### Matching a desired volume per atom across crystals of space group R3m

The question here is which of 12 crystals of space group R3m has a volume per atom of 25.59 Å³, within 0.60 Å³, with the volume per atom calculated for one candidate at a time at the LDA level in CP2K.

The table below gives the mean atomic mass of each candidate, which is known beforehand.

<table>
<tr><th>candidate</th><th>mean atomic mass (u)</th></tr>
<tr><td>CuBiS2</td><td>84.2</td></tr>
<tr><td>MoAsF</td><td>63.3</td></tr>
<tr><td>BiPTe2S</td><td>105.4</td></tr>
<tr><td>ScSbO3</td><td>42.9</td></tr>
<tr><td>Al2Ga5As5P2</td><td>59.9</td></tr>
<tr><td>Ga7SbAs5P</td><td>72.5</td></tr>
<tr><td>Bi2Te2S</td><td>141.0</td></tr>
<tr><td>Hg4SnTe4Se</td><td>151.0</td></tr>
<tr><td>ScInGe2Sb2Te8</td><td>112.1</td></tr>
<tr><td>Zn4PbTe4Se</td><td>105.8</td></tr>
<tr><td>SnAs2Te2Se2</td><td>97.4</td></tr>
<tr><td>GeSnBi2Te5</td><td>138.6</td></tr>
</table>

The choice of candidates was guided by earlier results for crystals of space group R3m, in which a higher mean atomic mass is mostly accompanied by a larger volume per atom.

1. The search starts with GeSnBi2Te5, for which the calculation gives 31.42 Å³.
2. As the result exceeds the target, the search turns to a crystal with a lower mean atomic mass, namely BiPTe2S (105.4 u), and obtains 25.99 Å³.

The crystal thus satisfies the requirement, and the search concluded after two runs.